The target is a density of 4.894 g/cm³ for BaTe (rock salt), with a tolerance of 0.009 g/cm³. We vary the strain along [001] under uniaxial stress and compute each setting with PBE in VASP. Runs are possible only at -2.4, -1.2, 0, +1.2 and +2.4 %, and the search therefore stays within this set.

The first run, at +2.4 %, gives 4.851 g/cm³. So far the value is too low. We know that stretching a crystal usually lowers its density. The next run therefore uses 0 % and returns 4.940 g/cm³. A straight line through the last two runs reaches the target at about +1.2 %. The nearest available setting is +1.2 %, and it gives 4.895 g/cm³. The value falls within the tolerance. We stop the search.